Adjusting the biaxial strain in the (001) plane to set the strain normal to the plane of NaLaTi2O6 (I-42m)

The question here is which biaxial strain in the (001) plane brings the strain normal to the plane of NaLaTi2O6 (I-42m) to -1.07 % within 0.10 %, and we address it with PBEsol in VASP 6.6.1. Runs were possible at -2.4, -1.2, +1.2 and +2.4 % and at no other settings, which limits the question to these points.

A first calculation at +2.4 % gives -1.52 %.
The value so far was too low. Because a crystal that is stretched in a plane usually gets thinner across it, the next run used -1.2 %, which gave 0.87 %.
A linear estimate from the last two runs points to about +1.7 %, so we run at +1.2 %, the closest available setting, and obtain -0.80 %.
Although the results for the adjacent settings +1.2 % and +2.4 % enclose the target of -1.07 %, both lie outside the tolerance, so the search found no suitable setting. The closest is +1.2 %, with -0.80 %, and a straight-line estimate puts the crossing at about +1.6 %.